## Finding a crystal with a given maximum zone-centre phonon frequency without LO shift among crystals of two elements

We search 15 crystals of two elements for a crystal whose maximum zone-centre phonon frequency without LO shift is 450 cm⁻¹ to within 20 cm⁻¹. Each candidate is calculated separately with vdW-DF-C09, using SIESTA.

From earlier calculations we already know the mean nearest-neighbour distance of every candidate, as the following table shows.

```
candidate	mean nearest-neighbour distance (Å)
RuSb2 (Pnnm)	2.64
Na2O (Pn-3m)	2.17
TiSe2 (CdI2 type)	2.55
AuBr (P4_2/ncm)	2.52
Cu2O (Pn-3m)	1.84
InN (wurtzite)	2.18
VTe2 (CdI2 type)	2.70
AlN (zinc blende)	1.90
CuO (wurtzite)	1.90
GaN (wurtzite)	1.96
CaCl2 (Pnnm)	2.72
RuSi (CsCl type)	2.53
AlN (P-6m2)	1.83
Si3Sn (P3m1)	2.44
ZnS (P6_3mc)	2.34
```

For crystals of two elements, earlier results suggest that the maximum zone-centre phonon frequency without LO shift is mostly lower where the mean nearest-neighbour distance is larger. We use this as a guide.

1. Starting with ZnS, we obtain 344 cm⁻¹.
2. The result lies below the target, so we pick Na2O, whose mean nearest-neighbour distance of 2.17 Å is smaller. Its result is 436 cm⁻¹.

Na2O meets the target with 436 cm⁻¹, after two runs.